Minimum direct gap of GaAs (zinc blende) and the biaxial strain in the (110) plane required for a given value

Calculations with r2SCAN in GPAW 26.7.0 are carried out at several values of the biaxial strain in the (110) plane until the minimum direct gap of GaAs (zinc blende) lies within 0.05 eV of 0.58 eV. Calculations are available at the following settings only: -1.2, 0, +1.2 and +2.4 %.

The search begins at 0 %, which gives 0.96 eV. The value exceeds the target. As one run does not reveal the direction, -1.2 % is tried next, giving 1.04 eV. Since the last step made matters worse, the setting is moved the other way, to +2.4 %, where the result is 0.47 eV. From the last two runs, a linear estimate puts the target at about +1.7 %. At +1.2 %, the nearest setting to this, the result is 0.72 eV. Between the adjacent settings +1.2 % and +2.4 % the result passes through the target of 0.58 eV, but neither value is within the tolerance. The best available is +2.4 %, at 0.47 eV. By linear interpolation the target would be reached at about +1.9 %.